The question was at which biaxial strain in the (001) plane the mean nearest-neighbour distance of HfO2 (P2_1/c) reached 2.056 Å, within 0.003 Å. We answered it with PET-MAD-S 1.6 calculations in UPET 0.3.1. The answer had to come from runs at -1.2, 0, +1.2 and +2.4 %. Those were the only settings allowed.

The search began at +1.2 %, which gave 2.092 Å. We had a value that was too high. The physics was clear: stretching a crystal usually moves its atoms apart. So 0 % came next. Its result was 2.074 Å. Fitting a straight line to the last two points gave about -1.2 %. At -1.2 %, the nearest available setting, the value was 2.056 Å. That fell within the tolerance. No further run was needed.

Here is the full record of runs, from first to last.

| strain (%) | mean nearest-neighbour distance (Å) |
|---|---|
| 1.2 | 2.092 |
| 0 | 2.074 |
| -1.2 | 2.056 |